# Selection of a crystal from crystals that contain gallium by its minimum direct gap

Among 9 crystals that contain gallium, one with a minimum direct gap of 2.744 eV is sought. The tolerance is 0.060 eV. Calculations use PBE in CP2K and cover one candidate per run. Each crystal structure was first relaxed with r2SCAN. The present values were calculated afterwards. The table lists the known mean atomic mass of each candidate.

```
candidate	mean atomic mass (u)
Al3Ga3Sb4As2 (Cm)	77.25
ScGaBN3 (P3m1)	27.92
Y3Ga4N7 (C2/m)	45.98
Al2Ga3InN6 (Cm)	38.50
AlGaIn2S6 (P1)	51.87
Al2GaInSe6 (Cm)	71.23
AlGaIn2S6 (P-6m2)	51.87
YScGaN3 (Pm)	40.93
AgGaS2 (I-42d)	60.43
```

Earlier results cover crystals that contain gallium. Within this group, the minimum direct gap is mostly smaller when the mean atomic mass is higher. This trend guides the next choice. First, AlGaIn2S6 (P1) is tried. Its minimum direct gap is 1.505 eV. The result falls short. The search moves to a lower mean atomic mass. The candidate is ScGaBN3, at 27.92 u. The result is 2.742 eV. The condition is fulfilled by this crystal. No further candidates are examined.